So here's the problem: for Ge (diamond), what biaxial strain in the (111) plane gives a mean nearest-neighbour distance of 2.4585 Å, to within 0.0007 Å? We'll work it out with MS2 calculations in GPAW 26.7.0. We can only run the calculation at a fixed set of settings, namely -0.75, 0, +0.75 and +1.5 %.

Starting at +1.5 %, the result is 2.4606 Å.

The value so far is too high. We know that stretching a crystal usually moves its atoms apart, so the next setting should lie on the side that corrects this. That points to 0 %, which gives 2.4571 Å.

A straight line through the last two results hits the target at roughly +0.60 %. The nearest setting to that is +0.75 %, which gives 2.4589 Å.

That is within the tolerance, so the search ends here, after three runs.